The question here concerns Lu2O3 (P-3m1): for what biaxial strain in the (0001) plane is its density equal to 10.435 g/cm³, within 0.010 g/cm³? I address it with PBEsol, as implemented in VASP. The available data are limited to the settings -1.5, -0.75, 0, +0.75 and +1.5 %.

The first run, at 0 %, gives 10.510 g/cm³. The search has so far produced a value that is too high. As stretching a crystal usually lowers its density, the setting to try next is +1.5 %. Its result is 10.375 g/cm³.

From the last two runs, a linear estimate puts the target at roughly +0.83 %. At +0.75 %, the nearest available setting, the result is 10.441 g/cm³. With this result inside the tolerance, no further runs are needed. The search took three runs.